The goal is a lattice parameter c of 2.864 Å for SnO2 (rutile), within 0.020 Å. We change the share of Sn replaced by Ge and calculate the lattice parameter c with LDA, using CP2K 2026.2. You can run the calculation at 0, 25, 50, 75 and 100 %, but at no other setting.

The first run is at 25 %. It gives 3.105 Å. The value is too high. We do not yet know the direction. A second run at 0 % gives 3.188 Å. We draw a straight line through the last two results. It meets the target at about 98 %. We run at 100 %, the closest setting we have, and get 2.853 Å. That meets the target of 2.864 Å. No more runs are needed.

Here are all the runs, listed in the order in which they were done.

```
share replaced (%)  c (Å)
25                  3.105
0                   3.188
100                 2.853
```